The pressure that gives NaCuB2Te4 (I422) a chosen lattice parameter a

For NaCuB2Te4 (I422), the lattice parameter a depends on pressure. The aim is a value of 7.2412 Å, within 0.0200 Å. The calculations are done with PET-MAD-S 1.6 in UPET 0.3.1. The settings at which a calculation may be performed are restricted to 0, 2, 4 and 8 GPa.

The first result is 7.6392 Å. It comes from the run at 0 GPa. So far the result was too high. It is known that pressure usually shortens the lattice parameters. That pointed to 4 GPa as the next setting. The run gave 7.4083 Å.

Draw a straight line through the last two results. It meets the target near 6.9 GPa. The closest setting is 8 GPa, which gives 7.2429 Å. The target is met within the tolerance. That ends the search after three runs.